The question is which of 12 crystals that contain germanium has a minimum direct gap of 0.5 eV within 0.1 eV. To answer it, we calculate the minimum direct gap with GLLB-SC in GPAW 26.7.0, taking the candidates one by one. Before these calculations were made, the crystal structures had been relaxed with a different method, PBE.

The table below lists the mean atomic mass of every candidate, which is known in advance.

| candidate | structure | mean atomic mass (u) |
|---|---|---|
| HfTi2GeO8 | Imm2 | 39.57 |
| GeSnS2 | R3m | 63.86 |
| Si2Ge | C2/m | 42.93 |
| GeSnN2 | Ima2 | 54.84 |
| Ru2SiGe | P2_1 | 75.71 |
| LiGeBO4 | I-4 | 22.05 |
| MgGeN2 | P3m1 | 31.24 |
| InCuGeS4 | I-4 | 54.18 |
| Si3Ge2 | Cm | 45.90 |
| ZnGeAsP | I2_12_12_1 | 60.98 |
| ZnGeO3 | R-3 | 37.20 |
| HfSi2GeO8 | Pmmm | 36.27 |

Within crystals that contain germanium, earlier results show that a smaller minimum direct gap is mostly found together with a higher mean atomic mass, and we let this guide the choice.

The first candidate is ZnGeAsP, and the calculation gives a minimum direct gap of 1.1 eV. As the last result is too high, we pick GeSnS2, whose mean atomic mass of 63.86 u is higher, and find 0.6 eV. With this result inside the tolerance, we have found the crystal we were looking for.